### Which of the crystals of three elements has the required minimum direct gap

Given 10 crystals of three elements, we look for one whose minimum direct gap equals 4.293 eV within 0.200 eV, calculating candidates one by one with HSEsol in VASP.

Earlier calculations give the following values of volume per atom for the candidates.

```
candidate         structure  volume per atom (Å³)
AlGaO3                  R3c                  8.85
Zn3CdSe4              P-4m2                 23.62
ZnBeS2               Pmc2_1                 16.55
CsNa2Sb             Heusler                 31.71
LiGaS2                I-42d                 19.48
KMgF3      cubic perovskite                 12.39
YGaO3                   R3c                 10.96
Sn2PbTe3              P-3m1                 31.74
TiNiGe         half-Heusler                 14.29
Zn3HgSe4              P-4m2                 23.74
```

For crystals of three elements, earlier results indicate that the minimum direct gap is mostly smaller where the volume per atom is larger. The choice of candidates follows this trend. The first candidate is AlGaO3. Its minimum direct gap comes out as 6.143 eV. The value exceeds the target, so the choice moves to a larger volume per atom. KMgF3 (12.39 Å³) gives 9.861 eV. The result for KMgF3 moved away from the target, against the rule of thumb. The volume per atom is therefore not the only factor. The search continues. A larger volume per atom is needed after this high result, and CsNa2Sb, at 31.71 Å³, is calculated next, giving 1.420 eV. The line through the two most recent results reaches the target near a volume per atom of 25.13 Å³. We take Zn3HgSe4 (23.74 Å³) and obtain 1.451 eV. This is too low, so a crystal with a smaller volume per atom is tried next: ZnBeS2, whose volume per atom is 16.55 Å³. It gives 4.441 eV. This crystal is the one sought, and the search ends.